We calculate the elastic constant C33 of 12 crystals of space group P-3m1 one by one with PBEsol in the unnamed plane-wave code until one reaches 491 GPa within 20 GPa. Earlier calculations give the mean nearest-neighbour distance for each candidate, as the table lists.

```
candidate	mean nearest-neighbour distance (Å)
Fe2Co3Ge	2.42
AlCu2Ag	2.58
SrSn2Sb2	3.06
CdAg2Au	2.89
Ti3C2N	2.12
Hf3C2N	2.27
CaMg2Sb2	2.92
Zr2PC	2.42
Pb3SeS2	2.97
CuAg5Sn6	2.74
ZrTaC2	2.26
HfTi2CN2	2.16
```

The choice follows a trend from earlier results for crystals of space group P-3m1: where the mean nearest-neighbour distance is larger, the elastic constant C33 is mostly lower.

The search begins with CaMg2Sb2. Its elastic constant C33 is 69 GPa. The result is too low, so we move to a crystal with a smaller mean nearest-neighbour distance: HfTi2CN2, with 2.16 Å. It gives 489 GPa. With this result the crystal matches 491 GPa, and the search stops after two runs.